The question addressed here is at which strain along [100] under uniaxial stress the volume per atom of TaRu (P4/mmm) comes to 16.13 Å³, allowing a deviation of 0.01 Å³. Calculations with PBE, run in VASP 6.6.1, are used to answer it. Calculations in this data set can be run only at 0, +1.2, +2.4 and +3.6 %, and no intermediate settings are available.

The initial run is made at +1.2 % and gives 16.05 Å³.

The value so far was too low, and since stretching a crystal usually gives it more volume, the search moved to +3.6 %, which gave 16.13 Å³.

That result lies close enough to the target of 16.13 Å³, and no further runs were needed.